The question is which of 13 crystals of 5 elements has an elastic constant C11 of 483.50 GPa, within 10.00 GPa. The elastic constant C11 is calculated for one candidate at a time with MACE-MPA-0 in MACE. Earlier calculations already give the volume per atom for every candidate, as listed here:

| candidate | volume per atom (Å³) |
|---|---|
| In2Co3Cu3Ag3Pd (P3m1) | 16.7 |
| LaNbAlPbO6 (F-43m) | 12.4 |
| ZrHfSiSnO8 (I-4m2) | 12.5 |
| CaZrTiPbO6 (P4mm) | 13.8 |
| BaCaAl4Si2Pb2 (P3m1) | 26.0 |
| LaTaSiGeO8 (I-4m2) | 12.6 |
| ZnCdGePbO6 (R3) | 12.3 |
| Ti4WMo3C4N4 (P3m1) | 10.2 |
| Al2B2Sb2AsP (R3m) | 20.5 |
| LaScFeBiO6 (R3) | 13.4 |
| YMn6Si2Ge2Sn2 (P6/mmm) | 15.4 |
| MgTiZnSnO6 (R3) | 11.3 |
| Mg3HgTe2SeS (P3m1) | 30.5 |

Earlier results for crystals of 5 elements show that those with a larger volume per atom mostly have a lower elastic constant C11, which helps guide the choice of the next candidate.

For the first candidate, BaCaAl4Si2Pb2, the calculated elastic constant C11 is 64.83 GPa.

Being too low, this calls for a candidate with a volume per atom that is smaller. Ti4WMo3C4N4, at 10.2 Å³, gives 487.49 GPa.

That matches the target of 483.50 GPa, and the search ends after two runs.